Goal of this search: a density of 5.632 g/cm³ for Y2GaInO6 (P-6m2), with a tolerance of 0.010 g/cm³. The setting varied is pressure. Calculations use PBE in ABINIT. We may pick from 0, 1.5, 3 and 6 GPa. No other setting can be run.

Run one is at 6 GPa. It yields 5.785 g/cm³.
Our value is too high. Because pressure raises the density, the search moves toward 3 GPa. That run gives 5.683 g/cm³.
The linear estimate from the last two runs is 1.5 GPa. Nearest to that is 1.5 GPa, which gives 5.630 g/cm³.
That is close enough to 5.632 g/cm³. The search stops after three runs.